This search looks for the strain along [110] under uniaxial stress at which the uniaxial stress of MgSc (CsCl type) hits -0.7 GPa to within 0.2 GPa, using r2SCAN as implemented in the unnamed code. Only -2, -1, +1 and +2 % are available as settings for a run.

Starting point: +1 %, which gives 0.7 GPa. Our last value was too high, and since more stretching needs more tensile stress, we know where to look next. The run at -2 % gives -1.4 GPa.

Drawing a straight line through the last two points puts the target near -1.0 %. So we go to -1 %, which gives -0.7 GPa. -0.7 GPa at -1 % meets the target of -0.7 GPa, so we stop here after three runs.